# Finding the biaxial strain in the (0001) plane that gives ReTeS (R3m) a target density of states near the Fermi level

I wanted to find the biaxial strain in the (0001) plane at which ReTeS (R3m) has a density of states near the Fermi level of 0.88 states/eV per atom, give or take 0.01 states/eV per atom, and used r2SCAN+D3(BJ) in VASP to get there. For this I'm restricted to runs at -1, 0, +1 and +2 %.

My first run was at 0 %, which gives 0.76 states/eV per atom.
That is too low, and one run doesn't tell me which way to go, so I made a second run at +1 %. It gives 0.79 states/eV per atom.
The last step helped but wasn't enough, so I went further to +2 %, which comes out at 0.88 states/eV per atom.
That meets the target within the tolerance, after three runs.

To sum up, here is each run in the sequence I carried them out:

```
strain (%)  DOS within 0.2 eV of the Fermi level (states/eV per atom)
0                                                                0.76
1                                                                0.79
2                                                                0.88
```